**Selecting from crystals of space group Cm by effective electron mass**

From a set of 16 crystals of space group Cm, a crystal with an effective electron mass of 0.64 mₑ, within 0.09 mₑ, is to be found. For this, PBE calculations in Quantum ESPRESSO 7.5 are carried out on one candidate after another. For each candidate, the band gap has already been calculated. The values are as follows.

```json
[
  {"candidate": "Y2ScNbO7", "band gap (eV)": 4.197},
  {"candidate": "ScGaInN3", "band gap (eV)": 1.525},
  {"candidate": "ZnCd3Te2Se2", "band gap (eV)": 0.400},
  {"candidate": "ScGaO3", "band gap (eV)": 2.780},
  {"candidate": "Y2In3BN6", "band gap (eV)": 0.394},
  {"candidate": "BaPb3S2O10", "band gap (eV)": 3.518},
  {"candidate": "Na2LiC3N3O3", "band gap (eV)": 4.540},
  {"candidate": "Ta2O5", "band gap (eV)": 3.089},
  {"candidate": "Mg3HgS4", "band gap (eV)": 1.647},
  {"candidate": "Sc4InB2N7", "band gap (eV)": 0.899},
  {"candidate": "YScGa4N6", "band gap (eV)": 2.564},
  {"candidate": "AlGa3Se6", "band gap (eV)": 0.701},
  {"candidate": "ScInO3", "band gap (eV)": 2.271},
  {"candidate": "La4S5O", "band gap (eV)": 2.128},
  {"candidate": "AlGa3P4", "band gap (eV)": 1.392},
  {"candidate": "Li2AsPS6", "band gap (eV)": 1.351}
]
```

For crystals of space group Cm, the effective electron mass is mostly larger where the band gap is larger, according to earlier results. This relation informs the selection.

The search starts with AlGa3Se6, for which the calculation gives 0.18 mₑ. The result lies below the target. Moving to a larger band gap, the next candidate is Li2AsPS6 (1.351 eV), which gives 2.37 mₑ. From the last two results, a straight line gives a band gap of about 0.838 eV as the estimate for the target. The candidate closest to it among those remaining is Sc4InB2N7 (0.899 eV), for which the calculation gives 0.67 mₑ. The result matches the target of 0.64 mₑ within the tolerance, so this crystal is the one sought, found after three runs.